Locating the biaxial strain in its plane that yields the required film height in MoTe2 (single layer)

This entry records a search for the biaxial strain in its plane that brings the film height of MoTe2 (single layer) to 3.56 Å, with a tolerance of 0.01 Å. Each run uses PBE in VASP. The settings open to calculation are limited to -2.4, -1.2, 0, +1.2 and +2.4 %.

The search begins at 0 %, which gives 3.62 Å. This lies above the target. To establish the direction, a second run is carried out at +2.4 %, which gives 3.56 Å. The result is within the tolerance, and no further runs are needed.